Task: among 14 films that contain niobium, find one with a density of states near the Fermi level of 0.455 states/eV per atom ± 0.020 states/eV per atom. Each candidate is calculated separately with PBE in Quantum ESPRESSO 7.5.

The candidates and their mean nearest-neighbour distances, as obtained in earlier calculations:

| candidate | crystal structure | film | mean nearest-neighbour distance (Å) |
|---|---|---|---|
| NbGe2(0001) | P6_222 | 11.4 Å | 2.6350 |
| Ta2NbN3(10-10) | P-62m | 17.7 Å | 2.1925 |
| HfNbCN(110) | P4/mmm | 9.0 Å | 2.1635 |
| NbP(11-20) | WC type | 10.0 Å | 2.5029 |
| NbPdSi(001) | Pnma | 11.2 Å | 2.5274 |
| HfNbN2(11-20) | P-6m2 | 7.6 Å | 2.1284 |
| Ta3Nb2N5(11-20) | – | 7 Å, Nb at the surface | 2.1541 |
| Ti3NbN4(100) | I4/mmm | 4.3 Å | 2.0836 |
| TiNbO4(100) | – | 10 Å, O at the surface | 1.9319 |
| HfNbC2(11-20) | P-6m2 | 6.4 Å | 2.1410 |
| ScNbB2(100) | Pmn2_1 | 9.5 Å | 2.0707 |
| NbB(001) | Cmcm | 9.5 Å | 2.0725 |
| Nb3Mn3As4P2(10-10) | – | 9 Å, P at the surface | 2.4819 |
| TaNbRu2(110) | P4/mmm | 8.7 Å | 2.6509 |

The mean nearest-neighbour distance serves as a guide here, since earlier results for films that contain niobium show that a larger mean nearest-neighbour distance mostly comes with a higher density of states near the Fermi level. Ti3NbN4(100) comes first and gives 0.527 states/eV per atom. The result is above the target. We move to a smaller mean nearest-neighbour distance and take TiNbO4(100) (1.9319 Å), which gives 0.451 states/eV per atom. This crystal is the one sought, and the search ends here.